Finding the pressure that gives Ba2TeO (P3m1) a target minimum direct gap

Our aim is a minimum direct gap of 1.82 eV for Ba2TeO (P3m1), within 0.02 eV. The setting to vary is the pressure, and each run is an HSE06@PBE calculation in GPAW. The crystal structures were relaxed beforehand with PBE. Runs can be done at 0, 1.5, 3 and 4.5 GPa, but not at any setting in between or beyond.

Our starting point is 0 GPa, which gives 1.96 eV. The value from the first run, taken at one end of the settings, is too high. Settings on one side are all that is left to try. Next comes 3 GPa, giving 1.69 eV. Drawing a straight line through the last two points puts the target near 1.6 GPa, so we run at 1.5 GPa, the closest setting available, and get 1.82 eV. This lies within the tolerance, and we stop here after three runs.